This search runs through 15 crystals that contain boron, one PET-OMat-S calculation in UPET at a time, until a longitudinal speed of sound of 9.05 km/s, within 0.30 km/s, turns up. For each candidate, the table lists the mean atomic mass, which is known beforehand.

```
candidate  structure  mean atomic mass (u)
In4BSb5           Cm                 107.9
InBO3           R-3c                  34.7
Ga3B2P5          R3m                  38.6
ZrTi3B8       P6/mmm                  26.8
CoNi2B3         Amm2                  34.8
BaZn2B2       I4/mmm                  57.9
InBAs2         P-4m2                  68.9
LaVBN         P4/nmm                  53.7
Ga3InBBi5        R3m                 138.0
AlB3N4          Amm2                  14.4
B6As2PN3        P31m                  24.0
VMoB2           Amm2                  42.1
ScAl2B5N8         Cm                  16.6
AlInCo4B4       Cmmm                  42.1
AlInBSb3          Cc                  86.3
```

The search draws on a trend in earlier results for crystals that contain boron. Those with a higher mean atomic mass mostly show a lower longitudinal speed of sound.

The first candidate is In4BSb5, and its longitudinal speed of sound comes out at 3.62 km/s. Too low. We turn to VMoB2, whose mean atomic mass is lower at 42.1 u, and obtain 8.75 km/s. This crystal fits the target, and the search finishes after two runs.